Tuning the minimum direct gap of AlB3N4 (Imm2) through the pressure

We want the pressure at which AlB3N4 (Imm2) has a minimum direct gap of 2.378 eV, give or take 0.020 eV. To find it we run PBE+D3(BJ) calculations with VASP. What we have to work with is a fixed set of settings, namely 0, 2, 4, 6 and 8 GPa.

Beginning at 2 GPa, the result is 2.657 eV.

Too high, but one run alone doesn't show the direction, so we try 4 GPa next and get 2.510 eV.

Drawing a straight line through the last two points puts the target near 5.8 GPa, so we go to 6 GPa, the closest available setting, and get 2.386 eV.

That is within the tolerance of the target, so the search stops here.